Which of 11 crystals of space group R3m that contain oxygen reaches a density of 5.9 g/cm³ within 0.1 g/cm³? We answer this by calculating each candidate in turn with PET-MAD-S 1.6+D3(BJ) in UPET 0.3.1.

We start from the mean atomic mass, which the table gives for each candidate.

\begin{tabular}{lr}
\hline
candidate & mean atomic mass (u) \\
\hline
KNO3 & 20 \\
SrZrO3 & 45 \\
MgZnO2 & 30 \\
SrTiO3 & 37 \\
SrHfO3 & 63 \\
InGaZnO4 & 45 \\
ZnAlGaO4 & 32 \\
ScInCdO4 & 48 \\
TaVMo2O11 & 40 \\
ZnGaTlO4 & 58 \\
Al2O3 & 20 \\
\hline
\end{tabular}

The choice follows a trend in earlier results for crystals of space group R3m that contain oxygen: a higher mean atomic mass usually comes with a higher density. We begin with ZnAlGaO4, which gives 5.3 g/cm³. Too low. The next candidate, SrTiO3, has a higher mean atomic mass (37 u) and yields 5.2 g/cm³. The result for SrTiO3 moves away from the target, against the rule of thumb, so the mean atomic mass is not all that counts. The search goes on. Since the value lies below the target, we choose a higher mean atomic mass and calculate SrZrO3 (45 u), which gives 5.3 g/cm³. The result falls short of the target. We therefore pick ZnGaTlO4, whose mean atomic mass is higher at 58 u, and obtain 7.9 g/cm³. A linear estimate from the last two results suggests a mean atomic mass of about 48 u. Among those left, ScInCdO4 is nearest, at 48 u. Its result is 5.9 g/cm³. With this result the search finds its crystal and stops after five runs.